This search aimed to find, among 9 films that contain oxygen, one whose electron affinity came within 0.2 eV of 3.8 eV. Each candidate was calculated in turn with PBEsol+D3 using GPAW. Before these calculations, the structures had been relaxed using PBE.

The table below lists the band gap of the candidates, as obtained in earlier calculations.

| candidate | crystal structure | film | band gap (eV) |
|---|---|---|---|
| LiAlO2(001) | P4_12_12 | 6.3 Å | 3.8 |
| Al2O3(0001) | R-3c | 4.4 Å | 3.4 |
| ZnSnO3(001) | C2/m | 18.0 Å | 1.1 |
| SiO2(110) | C222_1 | 4.4 Å | 5.8 |
| GeSnO4(110) | I4_1md | 9.4 Å | 1.5 |
| SiGeO4(001) | P2_1/c | 4.7 Å | 4.1 |
| GeO2(001) | Pa-3 | 9.5 Å | 2.0 |
| SnSiO4(010) | Cmmm | 9.8 Å | 1.2 |
| Li2O(110) | antifluorite | 13.1 Å | 3.5 |

Among films that contain oxygen, earlier results had shown that a larger band gap was mostly accompanied by a smaller electron affinity. I used this to choose the next candidate.

The first candidate was SiO2(110), whose electron affinity came out as 2.3 eV. To bring the value up, the search moved to a smaller band gap: SiGeO4(001), with 4.1 eV, gave 3.8 eV. This was the crystal that had been sought, and the search ended there.